I want to know at which biaxial strain in the (110) plane the minimum direct gap of CdSe (zinc blende) comes to 1.57 eV, within 0.01 eV. To find out, I run evGW0@r2SCAN calculations in VASP. Before these calculations, I relaxed the crystal structures with HSE06. The settings at which I am able to carry out runs are 0, +0.8, +1.6 and +2.4 %.

At +2.4 % the calculation gives 1.42 eV. My first run used a setting at the end of the range, and its value came out too low. Only settings on one side remain, so I try +0.8 % next, which gives 1.57 eV. With this I have reached 1.57 eV within the tolerance, after two runs in all.